**Elastic constant C12 among crystals of the Cu3Au type**

The aim is to find, among 8 crystals of the Cu3Au type, one with an elastic constant C12 of 212.65 GPa within 7.00 GPa. Candidates are calculated one after the other with LDA in VASP.

The mean nearest-neighbour distance of each candidate, known from earlier calculations, is listed below.

```
candidate,mean nearest-neighbour distance (Å)
FeCo3,2.39
HfAl3,2.85
ZnPt3,2.73
Ag3Hg,2.89
YAl3,2.96
GaPt3,2.74
HfZn3,2.78
YIn3,3.19
```

Since earlier results for crystals of the Cu3Au type mostly pair a larger mean nearest-neighbour distance with a lower elastic constant C12, the candidates are chosen accordingly.

The first candidate is YIn3, with an elastic constant C12 of 48.67 GPa.

The value is too low, so we turn to ZnPt3, whose mean nearest-neighbour distance is smaller at 2.73 Å. Its result is 227.48 GPa.

From a straight line through the two latest results, the target corresponds to a mean nearest-neighbour distance of roughly 2.77 Å. Among the remaining crystals, HfZn3 (2.78 Å) is closest. Its result is 109.25 GPa.

A straight line through the last two results puts the target at a mean nearest-neighbour distance of about 2.74 Å. Of the remaining candidates, GaPt3 comes nearest (2.74 Å) and gives 215.33 GPa.

This result lies within the tolerance, so this crystal is the one looked for.